Search over biaxial strain in the (001) plane for a target in-plane stress of Sr2TiSnO6 (Fm-3m)

The aim is to find the biaxial strain in the (001) plane at which Sr2TiSnO6 (Fm-3m) has an in-plane stress of −3.67 GPa, within 0.70 GPa. Each run is a PBEsol calculation in VASP 6.6.1. No settings other than -2, -1, +1 and +2 % can be run.

Starting at +1 % gives 3.39 GPa. Because more stretching needs more tensile stress, a value that is too high calls for a move toward −2 %. That run gives −7.98 GPa. The last two results, joined by a straight line, reach the target at about −0.9 %. At −1 %, the nearest available setting, the result is −3.77 GPa. That meets the target of −3.67 GPa. Search complete.